### Matching a target formation energy within a set of crystals of space group P-3m1

We have 8 crystals of space group P-3m1. We want one whose formation energy is -1.028 eV/atom, give or take 0.040 eV/atom. The formation energy comes from LDA calculations in SIESTA, one crystal after another. Earlier calculations give the mean nearest-neighbour distance of each candidate:

| candidate | mean nearest-neighbour distance (Å) |
|---|---|
| Ba3CaRu2O9 | 2.123 |
| Sn2TeSe3 | 2.802 |
| Ba3CaRu2Se9 | 2.669 |
| Bi3Se2S | 2.974 |
| BaMg2P2 | 2.735 |
| Ru3Si2 | 2.404 |
| Ba3CaRu2S9 | 2.534 |
| PdReTe4 | 2.684 |

Among crystals of space group P-3m1, earlier results link mean nearest-neighbour distance and formation energy: those with a larger mean nearest-neighbour distance mostly have a higher formation energy. This helps us pick. We calculate Ba3CaRu2S9 first. It gives -1.316 eV/atom. Below the target. Next candidate: Ba3CaRu2Se9, with a larger mean nearest-neighbour distance of 2.669 Å. Result: -1.025 eV/atom. This crystal meets the target of -1.028 eV/atom. The search ends after two runs.